Our goal was a mean nearest-neighbour distance of 2.470 Å, within 0.001 Å, for AlCu (WC type). The question was which thickness of a film with (11-20) faces gave this, and we found out by calculation with PET-MAD-S 1.6 in UPET. We could only run calculations at 5.6, 7, 8.4 and 9.8 Å, so we limited the search to these settings.

As a starting point we chose 8.4 Å. The result was 2.483 Å. That was too high. To learn which way the value changed, we ran a second calculation at 9.8 Å, which gave 2.492 Å. We had stepped the wrong way. A run on the other side, at 5.6 Å, gave 2.470 Å. This was within the tolerance, so the search stopped here.

The runs described so far are gathered in the following table, in the order in which they were done.

| thickness (Å) | mean nearest-neighbour distance (Å) |
|---|---|
| 8.4 | 2.483 |
| 9.8 | 2.492 |
| 5.6 | 2.470 |